Using UPET 0.3.1 with PET-MAD-S 1.6+D3(BJ), we search for the pressure at which MgSnO2 (Imma) reaches a lattice parameter c of 8.1712 Å, within 0.0600 Å. Calculations are available only at the following settings: 0, 2, 4 and 8 GPa.

The search begins at 0 GPa, where the result is 8.6423 Å. The value so far is too high. Since pressure usually shortens the lattice parameters, the next setting should lie on the side this indicates, so we try 4 GPa. It gives 7.9211 Å. A linear estimate from the last two runs puts the target at about 2.6 GPa. The nearest setting we can use is 2 GPa, and it gives 8.1713 Å. With this, the target of 8.1712 Å is met within the tolerance, and the search is complete.